In this example we search among 8 crystals of space group P-1. The goal is a band gap of 0.658 eV, within 0.050 eV. We run PBEsol+D3(BJ) calculations in VASP 6.6.1, one candidate after another. Keep in mind how the structures were prepared. They were relaxed earlier with r2SCAN+D3(BJ).

Each candidate has a known mean atomic mass. The following table lists them.

| candidate | mean atomic mass (u) |
|---|---|
| H16C11S2 | 7.32 |
| H3C4S2NO | 13.20 |
| Te2H16C11 | 13.91 |
| H16C11O2 | 6.22 |
| H2C7S6 | 18.56 |
| H3Se2C4NO | 21.73 |
| H16Se2C11 | 10.56 |
| Te2H3C4NO | 30.57 |

We can use earlier results for crystals of space group P-1. In these, a higher mean atomic mass usually comes with a smaller band gap. So the mean atomic mass helps us choose. Our first choice is H2C7S6. For it we obtain 0.963 eV. The target is lower than this. We move to a crystal with a higher mean atomic mass. That is H3Se2C4NO, at 21.73 u. The result is 0.659 eV. This is the crystal we were looking for. The search stops here.